Among 11 sheets that contain sulfur, we want one whose electron affinity comes to 5.695 eV, within 0.060 eV. The calculations use PBE+D3 in CP2K 2026.2, one candidate at a time.

From earlier calculations we already know the mean nearest-neighbour distance of each candidate. Here they are:

```
candidate          form  mean nearest-neighbour distance (Å)
Bi2S3          2 layers                                 2.81
Bi2S2O     single layer                                 2.53
Al2SeS     single layer                                 2.39
SnSeS      single layer                                 2.67
InBi2SbS6  single layer                                 2.59
SnS2           2 layers                                 2.61
Bi2Se2S    single layer                                 2.90
In2SeS         2 layers                                 2.61
Sb4Se5S    single layer                                 2.64
Sb2S3          3 layers                                 2.72
BiSbS3     single layer                                 2.73
```

To choose well, we use what earlier results show for sheets that contain sulfur, namely that a larger mean nearest-neighbour distance mostly comes with a larger electron affinity. We begin with BiSbS3, and the result is 5.321 eV. Since the result is too low, the next candidate should have a larger mean nearest-neighbour distance. We take Bi2S3 (2.81 Å) and get 5.639 eV. This crystal matches the target of 5.695 eV, so we are done after two runs.